Here we search for a band gap of 5.02 eV, within 0.20 eV, among 12 crystals of space group C2/m. Candidates are calculated one at a time with LAK in VASP.

The table below lists the formation energy for each candidate, taken from earlier calculations.

```
candidate  formation energy (eV/atom)
MoPb2O5                         −2.01
Sc2Ge2O7                        −2.86
Sc2Sn2O7                        −2.71
Hf2SiGeO8                       −3.02
Zr2HfTiO8                       −3.71
Li5TaS5                         −1.37
SiGeSn2O8                       −2.11
Sc2Si2O7                        −3.50
Ti2SiGeO8                       −2.84
TaNbRe2                         −0.27
Ca2BiSbO6                       −2.31
TaAs2                           −0.42
```

Earlier results for crystals of space group C2/m show that those with a higher formation energy mostly have a smaller band gap. We use this to guide the choice.

1. First we calculate Sc2Sn2O7 and obtain 3.56 eV.
2. Since we are below the target, we move to a lower formation energy and try Sc2Si2O7, with a formation energy of −3.50 eV/atom. This gives 4.99 eV.

That meets the target of 5.02 eV within the tolerance, so this is the crystal we wanted.